Matching a required maximum zone-centre phonon frequency without LO shift within crystals that contain indium

The search covers 8 crystals that contain indium. Target: a maximum zone-centre phonon frequency without LO shift of 244.1 cm⁻¹, tolerance 9.0 cm⁻¹. Each candidate is calculated separately with vdW-DF3-opt2 in Quantum ESPRESSO 7.5. For each candidate, mean nearest-neighbour distance is already available from earlier calculations:

```
candidate	structure	mean nearest-neighbour distance (Å)
InSe	P-6m2	2.67
InNiSb	half-Heusler	2.70
Sc3InO	Pm-3m	2.39
LiInSeS	I2_12_12_1	2.47
InNi2Cu	P4/mmm	2.61
InAg3	Cu3Au type	2.96
GaInS3	P6_3/mmc	2.46
GaInSe3	P6_3/mmc	2.60
```

Among crystals that contain indium, mean nearest-neighbour distance and maximum zone-centre phonon frequency without LO shift mostly move in opposite directions in earlier results: a larger mean nearest-neighbour distance goes with a lower maximum zone-centre phonon frequency without LO shift. The search uses this.

First run: InSe, giving 218.9 cm⁻¹. To raise the value, a crystal with a smaller mean nearest-neighbour distance is taken: InNi2Cu, at 2.61 Å. Its result is 244.0 cm⁻¹. The target of 244.1 cm⁻¹ is met by this crystal, and the search stops here.